We search 13 crystals of four elements for one with a minimum direct gap of 0.6 eV. A deviation of up to 0.1 eV is accepted. Each candidate is calculated in turn with PBE in PySCF. The geometries come from an earlier relaxation with r2SCAN, a separate method.

Before the search, the mean atomic mass is known for all candidates. Here are the values.

| candidate | structure | mean atomic mass (u) |
|---|---|---|
| CaTiAl2O6 | R32 | 24 |
| BaSr2Sn3O6 | C2 | 64 |
| Hf2SiSnO8 | I-4m2 | 53 |
| LaSc2BiO6 | P4/mmm | 53 |
| LaLuSc2O6 | P-3m1 | 50 |
| CaHfAl2O6 | R32 | 37 |
| KTi2BiO6 | Fm-3m | 44 |
| SiGeN2O | Cc | 29 |
| Zn7HgTe7Se | Pm | 102 |
| KLaTi2O6 | Fm-3m | 37 |
| BaSrTi2O6 | Fm-3m | 42 |
| CaZrAl2O6 | R32 | 28 |
| SrCaSn2O6 | Fm-3m | 46 |

For crystals of four elements, earlier results link mean atomic mass and minimum direct gap. When the mean atomic mass is higher, the minimum direct gap is mostly smaller. This guides the search. The search begins with CaTiAl2O6, which gives 2.2 eV. The value is too high. We therefore choose a crystal with a higher mean atomic mass. That crystal is LaLuSc2O6, with 50 u. It gives 3.1 eV. Against the rule of thumb, LaLuSc2O6 moved the value away from the target. The mean atomic mass is therefore not the only thing that matters. The search proceeds. Since the result is too high, the next candidate has a higher mean atomic mass. It is Zn7HgTe7Se, whose mean atomic mass is 102 u. The calculation gives 0.6 eV. This crystal meets the target within the tolerance. No further candidates are needed.